### Finding the biaxial strain in the (111) plane that gives AlCo (CsCl type) a target volume per atom

The question is at which biaxial strain in the (111) plane the volume per atom of AlCo (CsCl type) reaches 12.07 Å³, within 0.02 Å³. This is answered by calculations with BLYP in VASP. Apart from 0, +0.75, +1.5 and +2.25 %, no settings are accessible to the runs.

At 0 %, a value of 11.93 Å³ is obtained.

The value so far is too low. Since stretching a crystal usually gives it more volume, the next run uses +1.5 %, which gives 12.20 Å³.

The linear estimate based on the last two points is about +0.78 %. Since +0.75 % is the nearest setting that can be used, it was run next and yields 12.07 Å³.

The target of 12.07 Å³ is thus met within tolerance, and the search stops here.

The runs are summarized in the following table, in chronological order.

```
strain (%),volume per atom (Å³)
0,11.93
1.5,12.20
0.75,12.07
```